The task is to find which of 15 crystals of two elements has a phonon-limited resistivity at 300 K of 14.47 μΩ cm, within 0.70 μΩ cm. For this, the phonon-limited resistivity at 300 K of one candidate after another is calculated with r2SCAN, using the unnamed code.

The table below gives the Fermi velocity for each candidate, as obtained in earlier calculations.

```
candidate,structure,mean Fermi velocity (×10⁵ m/s)
TaCu2,P6/mmm,5.471
LiPd,CsCl type,8.300
Pt3Mo,I4/mmm,4.535
TiW2,CdI2 type,3.794
NiRh2,Immm,2.802
ScB2,P6/mmm,6.304
Ir2Sb,antifluorite,10.398
CuPd2,I4/mmm,3.351
NiCu3,Cmmm,4.810
ZrS,NiAs type,3.868
Ta2W,P-3m1,4.760
TaMo3,Fm-3m,7.221
Nb3Pd,Cmmm,4.781
CuMo3,Cu3Au type,6.883
ScAl,CsCl type,5.032
```

From earlier results it is known that, for crystals of two elements, the phonon-limited resistivity at 300 K is mostly lower when the Fermi velocity is higher. This rule, which is limited to crystals of two elements, is followed here.

To begin with, the phonon-limited resistivity at 300 K of LiPd is calculated. It is 2.70 μΩ cm. This result is too low, so a crystal with a lower Fermi velocity is chosen next: ScAl, whose Fermi velocity is 5.032 ×10⁵ m/s. It gives 14.81 μΩ cm. A value of 14.81 μΩ cm is found for ScAl, which is close enough to 14.47 μΩ cm. The search ends here, after two runs.